We look for the biaxial strain in the (100) plane at which TiNb4N5 (I4/mmm) has a volume per atom of 10.61 Å³, within 0.01 Å³. The runs use PBE in the unnamed code. Admissible settings: -0.5, 0, +0.5 and +1 %. No intermediate values can be computed.

First run: 0 %, result 10.59 Å³. The last result is too low, and stretching a crystal usually gives it more volume. Accordingly, +1 % is tried next. It yields 10.71 Å³. The target lies between the results at 0 % and +1 %, so the next run is at +0.5 %, between the two. It gives 10.65 Å³. Between 0 % and +0.5 % there is no further setting, and the target 10.61 Å³ falls between their results. Neither is within the tolerance. The best available setting is 0 %, which gives 10.59 Å³. Interpolating linearly gives an estimate of about +0.17 %.